**Screening crystals that contain potassium for a wanted minimum direct gap**

The task is to find, among 14 crystals that contain potassium, a crystal with a minimum direct gap of 3.75 eV, to within 0.20 eV, calculating one candidate at a time with PBEsol in CP2K.

To guide the choice, this is the mean atomic mass of every candidate, already known:

| candidate | structure | mean atomic mass (u) |
|---|---|---|
| KF | rock salt | 29 |
| KBaNbSnO6 | F-43m | 48 |
| KBrF4 | I4/mcm | 32 |
| Cs2K3LiTeO2 | P-4m2 | 61 |
| KYS2 | R-3m | 48 |
| KPTeH2O3 | Cm | 31 |
| K2Se | antifluorite | 52 |
| KCNO | Pbcm | 20 |
| KVSO2 | P4mm | 31 |
| K2HF | P4/mmm | 25 |
| KHf2BiO6 | Amm2 | 70 |
| K2CuBiCl6 | Fm-3m | 56 |
| KHClF | Ima2 | 24 |
| KLiS | P4/nmm | 26 |

Earlier results for crystals that contain potassium show that a higher mean atomic mass mostly goes with a smaller minimum direct gap, and we use that to pick the next candidate.

The first calculation is for KLiS, and the result is 3.13 eV. Since that is too low, KCNO, with a lower mean atomic mass of 20 u, is next. Result: 4.68 eV. The linear estimate from the last two results is a mean atomic mass of about 24 u. Of those left, KHClF is nearest, with 24 u, and it comes out at 5.14 eV. The result for KHClF moved away from the target, against the rule of thumb, so the mean atomic mass isn't the whole story. Still, the search goes on. We're above the target, so we pick K2HF, whose mean atomic mass of 25 u is higher. That gives 3.93 eV. That settles it: this crystal is the one we were looking for.